Task: find the strain along [010] under uniaxial stress at which ScGaB2N4 (Amm2) has a volume per atom of 8.994 Å³ ± 0.004 Å³, using AM05 in VASP 6.6.1. Runs can be done only at -0.5, 0, +0.5 and +1 %.

A first calculation at 0 % yields 8.940 Å³.

So far the result is too low, and stretching a crystal usually gives it more volume. The search therefore moves to +0.5 % and obtains 8.967 Å³.

A straight line through the last two results points to roughly +1.00 %. We take +1 %, the nearest setting available, and get 8.993 Å³.

The result is close enough to 8.994 Å³, and the search ends here.

All runs described above appear below in the order in which they were carried out.

```
strain (%)  volume per atom (Å³)
0                          8.940
0.5                        8.967
1                          8.993
```